Finding the biaxial strain in the (0001) plane at which Zn2CdS3 (P3m1) reaches a set static permittivity

Using PBE in VASP 6.6.1, runs at several settings of biaxial strain in the (0001) plane are made until the static permittivity of Zn2CdS3 (P3m1) lies within 0.05 of 10.21. Only the following settings are available: -2.4, -1.2, 0, +1.2 and +2.4 %.

Starting at 0 %, the result is 9.89. One run cannot tell which way raises the value, so the next is at +1.2 %. It gives 10.19. Here the result meets the target of 10.21 within the tolerance, and the search is finished.